### Crystals of space group P2_1/c: identification of a crystal with a specified formation energy

Calculations with r2SCAN in VASP were performed for one candidate at a time, to identify which of 9 crystals of space group P2_1/c has a formation energy of −3.3461 eV/atom within 0.1000 eV/atom.

Earlier calculations give the following values of the mean nearest-neighbour distance for the candidates.

```
candidate  mean nearest-neighbour distance (Å)
RuSb4                                   2.6814
RuP4                                    2.2098
WO3                                     1.8018
HgP2                                    2.2975
TaSN                                    2.2242
Ca2MgWO6                                2.0222
HfSiO4                                  1.8231
TiO2                                    1.9185
Li2SO4                                  1.5996
```

For crystals of space group P2_1/c, earlier results indicate that the formation energy tends to be higher when the mean nearest-neighbour distance is larger. This was used to select the next candidate. The calculation for RuSb4, taken first, yields −0.0324 eV/atom. The result is too high. The next candidate, TiO2, has a smaller mean nearest-neighbour distance (1.9185 Å) and gives −3.3301 eV/atom. With this result within the tolerance, the search is complete. It required two runs.